Which of these 15 sheets that contain selenium has an electron affinity of 3.82 eV, within 0.06 eV? We find out by running HSE06 in VASP 6.6.1 on one candidate at a time. We take the crystal structures as relaxed beforehand with PBE+D3(BJ), and compute everything here on top of them.

Earlier calculations tell us the band gap of all the candidates. Let us write them down.

```
candidate                             form  band gap (eV)
BiSb3Te2Se4                   single layer          1.316
PtSe2        parallel, Se over a deeper Se          0.580
MoTeSe                        single layer          1.853
TiSe2              turned 180°, Se over Se          1.177
NbSe2Br2                      single layer          2.007
Bi2Se2S                       single layer          1.554
GeAsSe                        single layer          2.777
ZrHf2Se6                          2 layers          1.002
InSe            parallel, Se over a hollow          1.773
Sb2TeSeS                      single layer          1.063
Hf3SeS5                           2 layers          1.784
Bi3SbTe3Se3                   single layer          0.921
ZrHf3Se8                          2 layers          1.038
Bi2Se3             turned 180°, Se over Bi          0.974
MoSe2                             5 layers          1.329
```

Earlier results for sheets that contain selenium show that those with a larger band gap mostly have a smaller electron affinity. We use that to pick which candidate to try.

First up is Bi2Se3. It comes out at 4.92 eV. That is too high, so we pick a crystal with a larger band gap: NbSe2Br2, at 2.007 eV, which gives 3.86 eV. That matches what we want, so this crystal is our answer.